The question was at which share of O replaced by N the maximum gap near the Fermi level of MoO3 (P2_1/m) would reach 0.944 eV, within 0.010 eV, and we answered it with rev-vdW-DF2 calculations in VASP. Only the settings 0, 4.17, 8.33 and 16.67 % are admissible for the calculations.

We started at 4.17 % and got 0.973 eV. The value was above the target, but a single point did not show the direction, so we tried 8.33 % next and got 0.944 eV. This result was close enough to the target of 0.944 eV, and the search ended after two runs.